**Which of the crystals that contain selenium has the desired band gap?**

We search among 9 crystals that contain selenium for one whose band gap equals 3.35 eV to within 0.06 eV. Each candidate is calculated in turn, using PBE0@PBE in GPAW 26.7.0. It should be kept in mind that the geometries come from a prior relaxation with PBE. Below, the candidates are listed together with their mean atomic mass, which is already known.

| candidate | structure | mean atomic mass (u) |
|---|---|---|
| BeCdTeSe | P3m1 | 82.0 |
| CsNaSe | P4/nmm | 78.3 |
| In2SeS | Pmn2_1 | 85.2 |
| Mg3Zn2CdSe3S3 | Cm | 54.1 |
| Pb3TeSeS | Imm2 | 143.4 |
| Cd2PbSe2S | Imm2 | 103.7 |
| Cd4TeSe3 | P-43m | 101.8 |
| Zn4Se3S | Cm | 66.3 |
| Mg4Se3S | Pm-3m | 45.8 |

Earlier results for crystals that contain selenium show that those with a higher mean atomic mass mostly have a smaller band gap. This trend guides the choice of which candidate to try next.

We start with In2SeS, for which the calculation gives 2.52 eV.

Because the last value is too low, the next candidate should have a lower mean atomic mass. Mg4Se3S, at 45.8 u, is chosen and yields 3.45 eV.

A straight line through the last two results puts the target at a mean atomic mass of about 50.0 u. Of the candidates left, Mg3Zn2CdSe3S3 comes nearest, at 54.1 u, and it gives 3.31 eV.

With that, the search is over, since this crystal matches the target within the tolerance after three runs.